## The biaxial strain in the (111) plane that gives SiC (zinc blende) a chosen density

Runs with r2SCAN in GPAW search for the biaxial strain in the (111) plane that brings the density of SiC (zinc blende) to 3.33 g/cm³, within 0.01 g/cm³. At -2, -1, 0, +1 and +2 % a run is possible, and at no other setting.

Run one: 0 %, giving 3.21 g/cm³. Because stretching a crystal usually lowers its density, a value that is too low calls for a move toward -1 %. There the result is 3.26 g/cm³.

By a linear estimate, the target lies near -2.4 %. The next run uses the nearest setting, -2 %, and returns 3.33 g/cm³. Here the search ends, since the result is within the tolerance.